Films with (11-20) faces: screening by ionisation energy

The ionisation energy of 15 films with (11-20) faces is calculated one by one with LDA in VASP 6.6.1 until one comes to 4.9 eV within 0.1 eV.

Known band gap of the candidates, from earlier calculations:

```json
[
  {"candidate": "LiGaO2(11-20)", "crystal structure": "R-3m", "film": "4.3 Å", "band gap (eV)": 2.0},
  {"candidate": "In3AsP2(11-20)", "crystal structure": "P3m1", "film": "8.3 Å", "band gap (eV)": 1.1},
  {"candidate": "Ga3As2N(11-20)", "crystal structure": "P3m1", "film": "5.6 Å", "band gap (eV)": 0.6},
  {"candidate": "BN(11-20)", "crystal structure": "wurtzite", "film": "6.4 Å", "band gap (eV)": 3.5},
  {"candidate": "Y2ScInN4(11-20)", "crystal structure": "R-3m", "film": "8.3 Å", "band gap (eV)": 0.6},
  {"candidate": "Li5Br2Cl3(11-20)", "crystal structure": "R-3m", "film": "3.6 Å", "band gap (eV)": 4.7},
  {"candidate": "Pb2TeSe(11-20)", "crystal structure": "R-3m", "film": "8.8 Å", "band gap (eV)": 0.8},
  {"candidate": "CaZrO3(11-20)", "crystal structure": "P3m1", "film": "3.5 Å", "band gap (eV)": 3.7},
  {"candidate": "HfSiC2(11-20)", "crystal structure": "P3m1", "film": "6.7 Å", "band gap (eV)": 1.1},
  {"candidate": "AlIn2Sb3(11-20)", "crystal structure": "P3m1", "film": "4.5 Å", "band gap (eV)": 1.1},
  {"candidate": "GaInSbAs(11-20)", "crystal structure": "R3m", "film": "4.3 Å", "band gap (eV)": 1.3},
  {"candidate": "Al2Ga2As3P(11-20)", "crystal structure": "R3m", "film": "9.8 Å", "band gap (eV)": 0.7},
  {"candidate": "GaSb(11-20)", "crystal structure": "wurtzite", "film": "10.7 Å", "band gap (eV)": 0.8},
  {"candidate": "NaNbO3(11-20)", "crystal structure": "R3c", "film": "5.4 Å", "band gap (eV)": 3.4},
  {"candidate": "AlGa4P5(11-20)", "crystal structure": "R3m", "film": "3.8 Å", "band gap (eV)": 1.8}
]
```

In earlier results for films with (11-20) faces, those whose band gap is larger mostly have a higher ionisation energy. The selection follows this rule, restricted to films with (11-20) faces.

1. A first calculation for AlIn2Sb3(11-20) yields 5.1 eV.
2. The next candidate, Pb2TeSe(11-20), has a smaller band gap of 0.8 eV and gives 4.9 eV.

The search stops here, since this crystal meets the target. Total: two runs.